Our target is a band gap of 3.283 eV for Si2GeN4 (Pm), within 0.020 eV, and the setting to vary is the biaxial strain in the (001) plane. Each run is a PBE calculation in VASP 6.6.1. Any answer has to come from a short list, since runs are available at -0.8, 0, +0.8 and +1.6 % and nowhere in between.

At 0 %, the starting point, the result is 3.521 eV. So far the value is too high, and with a single run there is no telling which direction helps. At +1.6 %, the second run gives 3.280 eV. That is within the tolerance, so the search stops here. Exactly 3.283 eV would come at roughly +1.580 %, to judge by interpolating between the runs.